Below, the strain along [11-20] under uniaxial stress is varied for WMoTeSe3 (P3m1) until its density lies within 0.01 g/cm³ of 8.35 g/cm³. The calculations were done in VASP with rev-vdW-DF2. Keep in mind that runs exist for -2.25, -1.5, -0.75 and 0 % only.

At 0 %, the first run gives 8.23 g/cm³. The value so far is too low. Since stretching a crystal usually lowers its density, the next run moves to -0.75 %, which gives 8.27 g/cm³. From a linear estimate based on the last two runs, the target should lie at about -2.25 %. Running at -2.25 %, the closest available setting, gives 8.35 g/cm³. This is within the tolerance, so the search stops here.

The table below lists every run described above, in the order in which it was made.

```json
[
  {"strain (%)": 0, "density (g/cm³)": 8.23},
  {"strain (%)": -0.75, "density (g/cm³)": 8.27},
  {"strain (%)": -2.25, "density (g/cm³)": 8.35}
]
```